Task: tune the pressure until Al2BAsN4 (Cm) has a lattice parameter b of 2.8155 Å, within 0.0010 Å. All runs are PET-OMAD-S in UPET. The available settings are limited to 0, 2, 4 and 6 GPa, and the answer must be sought among these.

First run at 0 GPa: 2.8434 Å. 2 GPa is the next setting to try, since the current value is too high and pressure usually shortens the lattice parameters. It comes out at 2.8337 Å.

From a straight line through the two latest results, the target should be near 5.8 GPa. At 6 GPa, the closest option, the result is 2.8155 Å. That is within the tolerance, so the search stops here after three runs.